## Pressure as a handle on the mean nearest-neighbour distance of Al3InAs2P2 (Pmm2)

The goal is to find the pressure at which the mean nearest-neighbour distance for Al3InAs2P2 (Pmm2) comes to 2.4184 Å, within 0.0008 Å. I ran PET-OMAD-S calculations in UPET at several settings. For reference, the setup only allows runs at 0, 0.5, 1 and 1.5 GPa.

The first run, at 1 GPa, gives 2.4130 Å.

The value so far is too low. Since pressure usually brings the atoms closer together, the next setting to try is 0 GPa, which gave 2.4242 Å.

Drawing a straight line through the last two results puts the target at roughly 0.52 GPa. The closest available setting, 0.5 GPa, gives 2.4185 Å.

Good enough, as it's inside the tolerance, and the search ends there.